# Identifying a candidate with the required maximum zone-centre phonon frequency without LO shift among crystals that contain sulfur

The aim is to find which of 13 crystals that contain sulfur has a maximum zone-centre phonon frequency without LO shift of 409 cm⁻¹, to within 10 cm⁻¹. The maximum zone-centre phonon frequency without LO shift is calculated for one candidate at a time with PET-OMat-S in UPET.

For each candidate, the mean atomic mass is available in advance, as follows.

\begin{tabular}{lr}
\hline
candidate & mean atomic mass (u) \\
\hline
Al3AsS3 (R3m) & 36.0 \\
Cu8Te3SeS4 (Cmm2) & 68.6 \\
CdHgTeS (P3m1) & 118.2 \\
Mg2Cu4Te3S3 (P3m1) & 65.1 \\
Li12Sc4SO11 (Amm2) & 16.8 \\
Ru2Sb2TeS (P2\_1) & 100.9 \\
Ga2AgS4 (I4/mmm) & 53.7 \\
KMnP2S7 (C2) & 34.6 \\
Li2BeSnS4 (I-4) & 33.7 \\
Hg4Te2SeS (P3m1) & 146.1 \\
Mg2Hg4Te3S3 (P3m1) & 110.8 \\
Bi2SbS3 (P-3m1) & 106.0 \\
NaLi2CuS2 (P-6m2) & 27.4 \\
\hline
\end{tabular}

For crystals that contain sulfur, previous results indicate that the maximum zone-centre phonon frequency without LO shift is mostly lower where the mean atomic mass is higher, and the search makes use of this.

The search starts with Ru2Sb2TeS, which gives 348 cm⁻¹. This is too low, so a crystal with a lower mean atomic mass comes next: Cu8Te3SeS4, whose mean atomic mass is 68.6 u. It gives 351 cm⁻¹. The value falls short of the target, so the next candidate should have a lower mean atomic mass. Ga2AgS4, at 53.7 u, gives 402 cm⁻¹. That matches the target of 409 cm⁻¹ to within tolerance, so this crystal is the one sought, found after three runs.